The question addressed was at what pressure the volume per atom of Ta3VS10 (Pmm2) would be 20.862 Å³, with a tolerance of 0.060 Å³. It was answered by a series of MACE-MPA-0 calculations in MACE 0.3.16. Only the settings 0, 1, 2, 3 and 4 GPa were accessible to the calculations.

The first run, at 0 GPa, gave 22.072 Å³. The current value was too high, and because pressure lowers the volume per atom, the search turned to the side this implied. At 1 GPa the result was 21.736 Å³. Drawing a straight line through the two most recent results gave an estimate of about 3.6 GPa. At 4 GPa, the nearest setting available, the value was 20.885 Å³. The value was within the tolerance, so the search concluded after three runs.